For Pt2Rh (CdI2 type), the question is which biaxial strain in the (0001) plane gives a density of 17.862 g/cm³, to within 0.020 g/cm³. It is answered with PBE calculations in CP2K 2026.2. Only the following settings can be calculated: 0, +0.75, +1.5 and +2.25 %.

A first run at +1.5 % yields 17.712 g/cm³. The value so far is too low. Since stretching a crystal usually lowers its density, the next setting is 0 %, which gives 18.007 g/cm³. The straight line through the two most recent runs meets the target at about +0.74 %. At +0.75 %, the nearest setting, the result is 17.861 g/cm³. This is within the tolerance, so the search ends.

All runs described above are listed below in the order in which they were carried out.

```
strain (%),density (g/cm³)
1.5,17.712
0,18.007
0.75,17.861
```